The question considered here is the share of La replaced by Li at which La3Si2 (P4/mbm) attains a mean nearest-neighbour distance of 2.884 Å, with a tolerance of 0.020 Å. Calculations with PBE, carried out in SIESTA 5.4.2, are used to answer it. Calculations are available only at 0, 16.7, 50, 83.3 and 100 %.

Initially, a run is made at 83.3 %. It returns 2.634 Å. The value lies below the target, but with only one point the direction in which to proceed is undetermined. A run at 16.7 % gives 2.811 Å.

The target has not yet been reached, although the last step went the right way. The next calculation is carried out beyond the previous setting, at 0 %, giving 2.924 Å. Although 2.884 Å lies between the results for 0 % and 16.7 %, which are adjacent among the available settings, both results lie outside the tolerance. The best available setting is therefore 0 %, with 2.924 Å. Linear interpolation between the two gives approximately 6 % as the point where the target would be met.